This search covers 9 films with (100) faces and looks for a work function of 4.17 eV within 0.06 eV, using PBEsol as implemented in GPAW for one candidate after another.

The following table collects the mean nearest-neighbour distance of the candidates from earlier calculations.

```
candidate      crystal structure    film  mean nearest-neighbour distance (Å)
TiGa3(100)                I4/mmm   5.6 Å                                2.675
ZrHfSi2(100)              Pmn2_1   5.6 Å                                2.530
Si2Sn(100)                I4/mmm   5.0 Å                                2.607
HgGeSe2(100)              Pmn2_1   5.9 Å                                2.419
FeB2(100)                   Pnma   9.6 Å                                1.804
InBi(100)                 P4/nmm  12.2 Å                                3.099
CaMn2Ge2(100)             I4/mmm   5.9 Å                                2.517
Pt2SiGe(100)              Pmn2_1   5.4 Å                                2.411
Al4CuAu(100)                I422   9.2 Å                                2.510
```

A useful guide for films with (100) faces: in earlier results, a larger mean nearest-neighbour distance mostly came with a smaller work function. We choose candidates with this in mind.

For ZrHfSi2(100), the first candidate, the work function is 3.84 eV. Since we fell short, we look for a smaller mean nearest-neighbour distance. Pt2SiGe(100), at 2.411 Å, gives 4.83 eV. Fitting a straight line to the last two results gives an estimated mean nearest-neighbour distance of 2.490 Å. Al4CuAu(100), at 2.510 Å, is the best match left. It yields 4.21 eV. This is within the tolerance, so the search ends with this crystal after three runs.